We look among 11 point defects in crystals that contain silicon for a substitution energy of 2.038 eV, within 0.090 eV. The substitution energy is computed for a single candidate at a time, using r2SCAN in VASP. The change in volume per atom of every candidate is already known from earlier calculations. Here they are.

| candidate | crystal structure | defect | change in volume (%) |
|---|---|---|---|
| ScAuSi | P-6m2 | In-doped, cell of 24 atoms | 2.272 |
| Si3Sn | P3m1 | Al-doped, cell of 36 atoms | −1.249 |
| ZnBeSi2As4 | I-4 | In-doped, cell of 32 atoms | 1.466 |
| SiGe3Sn2 | P3m1 | Ga-doped, cell of 24 atoms | −2.183 |
| MoSi3C4 | P3m1 | Al-doped, cell of 32 atoms | 0.910 |
| Si7Ge6C | R3 | Al-doped, cell of 28 atoms | 0.670 |
| Si7Ge | R3 | As-doped, cell of 32 atoms | −0.220 |
| CoSi2 | fluorite | In-doped, cell of 48 atoms | 3.183 |
| ZnCuAgSiTe4 | I-4 | B-doped, cell of 32 atoms | −2.482 |
| YRh2Si2 | I4/mmm | Au-doped, cell of 25 atoms | 0.875 |
| Ta3SiGe5 | C2 | Nb-doped, cell of 27 atoms | 0.028 |

A rule of thumb guides the next pick. In earlier results for point defects in crystals that contain silicon, those with a larger change in volume per atom mostly have a higher substitution energy.

B-doped ZnCuAgSiTe4 comes first. It gives 1.214 eV.

That is too low. So the next crystal should have a larger change in volume per atom. We pick Al-doped Si3Sn, with −1.249 %. It gives −0.200 eV.

The result for Al-doped Si3Sn moved away from the target, against the rule of thumb. So the change in volume per atom is not all that counts. The search goes on. To bring the value up, we need a larger change in volume per atom. In-doped ZnBeSi2As4 has 1.466 % and gives 1.432 eV.

A linear estimate points to a change in volume per atom near 2.474 %. The nearest remaining candidate is In-doped ScAuSi, with 2.272 %. Its result is 2.067 eV.

The result is within the tolerance of the target value. This crystal is the answer.